**Locating a prescribed minimum direct gap among crystals that contain nitrogen**

A search was undertaken among 9 crystals that contain nitrogen for a minimum direct gap of 1.4 eV, within 0.1 eV. Candidates are treated individually, with LDA in SIESTA. Before the present calculations, PBE had been used to relax the crystal structures.

Each candidate's mean atomic mass, known beforehand, is given in the following table.

```
candidate   structure  mean atomic mass (u)
HfSi5N8           I-4                    31
Ti2Si2SN4O         Cm                    26
Zr3Hf3N8         Imm2                    66
Sc2InN3         P-3m1                    41
Y2Sc2Al3N7       R-3m                    32
Ta3B3N8            Pm                    49
ScGaN2           P3m1                    36
Ga3AlN4          C2/m                    37
Sc2BiN3          Immm                    57
```

Among crystals that contain nitrogen, earlier results indicate that a higher mean atomic mass mostly goes with a smaller minimum direct gap. The selection of candidates is guided accordingly. The first candidate is HfSi5N8, whose minimum direct gap comes out as 3.3 eV. Since the value exceeds the target, the next candidate was chosen with a higher mean atomic mass. This is Zr3Hf3N8, at 66 u, and the result was 0.8 eV. A linear estimate from the last two results suggests a mean atomic mass of roughly 58 u. The closest remaining candidate is Sc2BiN3, with 57 u, whose calculation yielded 1.3 eV. Sc2BiN3 meets the target with 1.3 eV, after three runs.